The task is to find, among 12 crystals of space group Pm-3m, one with a band gap of 1.910 eV ± 0.200 eV. Candidates are calculated one by one with PBE+D4 in CP2K 2026.2.

Earlier calculations give the formation energy for each candidate. They are listed below.

| candidate | formation energy (eV/atom) |
|---|---|
| Ba3BiN | -0.800 |
| Lu4Bi3P | -0.856 |
| CsRb3H4 | -0.250 |
| NaLi3Cl4 | -1.941 |
| Lu4Sb3P | -1.107 |
| K3AgCl4 | -1.656 |
| Rb3NaBr4 | -1.853 |
| RbNa3Br4 | -1.742 |
| Na3LiCl4 | -1.927 |
| Ca3BiN | -1.036 |
| Cs3RbH4 | -0.273 |
| KAg3Cl4 | -0.875 |

Earlier results for crystals of space group Pm-3m show that a higher formation energy mostly goes with a smaller band gap. This guides the choice among the candidates.

Na3LiCl4 goes first and gives 5.174 eV.

That is too high. The next candidate has a higher formation energy. It is Lu4Bi3P, at -0.856 eV/atom, and it gives 0.000 eV.

A straight line through the last two results puts the target at a formation energy of about -1.251 eV/atom. Of the candidates left, Lu4Sb3P is closest, at -1.107 eV/atom. It gives 0.000 eV.

The result is below the target, so a crystal with a lower formation energy comes next. This is K3AgCl4, with -1.656 eV/atom. Its result is 1.945 eV.

This crystal is the one sought. No further candidates need checking.